The share of W replaced by Ta at which the lattice parameter a of WSiGe (Cm) reaches 8.933 Å, within 0.010 Å, is sought by calculations with PBEsol in the unnamed plane-wave code. The available settings are limited to 0, 25, 50, 75 and 100 %.

The first run, at 0 %, gives 8.631 Å.

The first run was made at one end of the available settings, and its value was too low. Only settings on one side remain, so 50 % was run next. It gave 8.776 Å.

The last step went the right way but not far enough, so 100 %, further on, is run next. It gives 8.931 Å.

The target of 8.933 Å is thereby met within the tolerance. No further runs are needed.